### Search among crystals that contain indium for a set effective hole mass

Task: find which of 17 crystals that contain indium has an effective hole mass of 0.308 mₑ, within 0.010 mₑ. The effective hole mass is calculated for one candidate at a time, with PBE+D3(BJ) in VASP. From earlier calculations, the band gap of every candidate is known. It is listed below.

```
candidate      structure  band gap (eV)
AlIn3Se4            P3m1           0.71
Al4In4Se5S3           Pm           1.13
Ga7InSe8            P3m1           0.63
InTeCl            P6_3mc           0.62
AlGaIn4Se3S3          Cm           1.34
AlGaInSe2S            Cm           1.19
Ga5InTe6              Cm           0.70
Al2In2Se3S          P3m1           1.02
Ga3In9TeSe9S2       P31m           0.36
Ga2In2Se3S           R3m           0.39
Al2GaIn3Se4S2         Cm           1.00
GaIn3Se4              Cm           0.31
Sc3InSe3S3           R3m           1.19
Ga3InSe2S2            Pm           0.98
InBiSe3           P2_1/m           0.38
AlInSe2               Cm           1.16
In4SeS3               P1           0.77
```

Guide for the choice: among crystals that contain indium, a larger band gap has mostly come with a larger effective hole mass in earlier results.

1. AlGaInSe2S is calculated first and gives 0.352 mₑ.
2. Too high. Next is a crystal with a smaller band gap: Al2In2Se3S, at 1.02 eV. It gives 0.336 mₑ.
3. Linear estimate from the last two results: band gap near 0.72 eV. Closest remaining candidate: AlIn3Se4, at 0.71 eV. Result: 0.209 mₑ.
4. By a straight line through the last two results, the target lies near 0.95 eV in band gap. Ga3InSe2S2 is closest at 0.98 eV. It gives 0.275 mₑ.
5. Below target. Next candidate: Al2GaIn3Se4S2, whose band gap is larger at 1.00 eV. Result: 0.306 mₑ.

This crystal fits the target 0.308 mₑ. The search ends here, after five runs.